There are 11 films that contain calcium to choose from. The target is an ionisation energy of 6.50 eV, with a tolerance of 0.10 eV. The candidates are calculated one after another with PBEsol in GPAW.

The table below lists the band gap of each candidate. These values come from earlier calculations.

```
candidate,crystal structure,film,band gap (eV)
CaAl2Si2(11-20),–,"8 Å, Ca at the surface",0.346
CaSiGe(11-20),R3m,9.7 Å,0.159
Ca4Sb2Se(11-20),P-6m2,7.4 Å,0.678
CaBr2(001),Pnnm,8.6 Å,4.490
Ba2CaMoO6(110),Fm-3m,5.9 Å,2.540
CaS(001),rock salt,5.6 Å,2.586
SrCaH4(010),Pmc2_1,6.9 Å,2.790
Ca2MgO3(001),–,"14 Å, Mg at the surface",2.898
CaZnF4(010),Cmmm,3.5 Å,3.615
CaMg2Bi2(0001),P-3m1,7.6 Å,0.738
Ca2SnO4(010),Pbam,4.8 Å,2.498
```

Among films that contain calcium, a larger band gap mostly goes with a higher ionisation energy. This is known from earlier results. It helps us choose the next candidate.

The search begins with Ca4Sb2Se(11-20). Its ionisation energy is 3.68 eV. The last result is below the target. So I looked for a larger band gap. CaBr2(001) has a band gap of 4.490 eV and gives 6.81 eV. I drew a straight line through the last two results. It meets the target at a band gap of roughly 4.112 eV. CaZnF4(010) is nearest to this, with 3.615 eV, and gives 6.52 eV. This crystal meets the target. No further candidates need to be checked.